Finding a crystal with a given formation energy among crystals that contain vanadium

We look for a crystal among 8 crystals that contain vanadium whose formation energy is -0.841 eV/atom, to within 0.060 eV/atom. Candidates are calculated one by one with PBEsol in SIESTA.

Earlier calculations provide the mean nearest-neighbour distance for all candidates. They are collected here.

```json
[
  {"candidate": "NbV2Te6", "structure": "C2/m", "mean nearest-neighbour distance (Å)": 2.6601},
  {"candidate": "ZrVN2", "structure": "R-3m", "mean nearest-neighbour distance (Å)": 2.1390},
  {"candidate": "VPtTe4", "structure": "P-3m1", "mean nearest-neighbour distance (Å)": 2.7082},
  {"candidate": "HfVF6", "structure": "Fm-3m", "mean nearest-neighbour distance (Å)": 1.9977},
  {"candidate": "ZrV3N4", "structure": "Cmmm", "mean nearest-neighbour distance (Å)": 2.0766},
  {"candidate": "TiVW2S8", "structure": "Cmm2", "mean nearest-neighbour distance (Å)": 2.3231},
  {"candidate": "ZrVGe4", "structure": "F222", "mean nearest-neighbour distance (Å)": 2.6530},
  {"candidate": "Zr2V2C3N", "structure": "R-3m", "mean nearest-neighbour distance (Å)": 2.1805}
]
```

Among crystals that contain vanadium, a larger mean nearest-neighbour distance has mostly gone with a higher formation energy in earlier results. We use this to pick the next candidate.

First we calculate ZrVGe4, which gives -0.374 eV/atom. The value is too high, which points to a smaller mean nearest-neighbour distance. The next choice, TiVW2S8 at 2.3231 Å, yields -0.832 eV/atom. That matches the target of -0.841 eV/atom, so this crystal is the one sought.